We searched for the isotropic strain that gave WSi2 (I4/mmm) a volume per atom of 12.18 Å³, within 0.07 Å³. The calculations used LDA in the unnamed plane-wave code. The answer had to come from runs at -3, -2.5, -2, -1.5, -1, -0.5, 0, +0.5, +1, +1.5, +2, +2.5 and +3 %. Those were the only settings allowed.

The first run was at 0 %. It gave 13.14 Å³. We had a value that was too high. The physics was clear: a stretched lattice has more volume per atom. So −0.5 % came next. Its result was 12.95 Å³. Fitting a straight line to the last two points gave about −2.53 %. At −2.5 %, the nearest available setting, the value was 12.18 Å³. This lay within the tolerance of the target, so we stopped.